Using revTPSS in VASP, we calculate the ionisation energy of 13 films with (001) faces one by one until one comes within 0.100 eV of 5.983 eV. We relaxed the structures with PBEsol first and then ran the calculations on them.

For each candidate, the band gap is already known from earlier calculations:

| candidate | crystal structure | film | band gap (eV) |
|---|---|---|---|
| MgZnO2(001) | – | 8 Å, Zn at the surface | 1.456 |
| SnS2(001) | Fd-3m | 10.4 Å | 1.050 |
| KF(001) | rock salt | 21.2 Å | 5.486 |
| TaInO4(001) | – | 8 Å, O at the surface | 2.804 |
| SnO2(001) | rutile | 8.0 Å | 0.721 |
| Ba2ZnO3(001) | C2/c | 12.4 Å | 2.592 |
| MgO(001) | – | 8 Å, Mg at the surface | 3.796 |
| LiAlO2(001) | P4_12_12 | 9.4 Å | 4.004 |
| HfO2(001) | rutile | 4.8 Å | 2.787 |
| ZnP2(001) | – | 14 Å, P at the surface | 1.560 |
| LiCl(001) | rock salt | 12.7 Å | 6.228 |
| ZrHfO4(001) | P2_1/c | 8.0 Å | 3.608 |
| CaF2(001) | Pnma | 13.9 Å | 6.792 |

The choice is guided by a trend seen in earlier results for films with (001) faces: the ones with a larger band gap mostly have a higher ionisation energy.

We start with HfO2(001), which gives 4.685 eV. That is too low. The next candidate, KF(001), has a larger band gap (5.486 eV) and gives 6.033 eV. This crystal meets the target of 5.983 eV within the tolerance, and the search ends.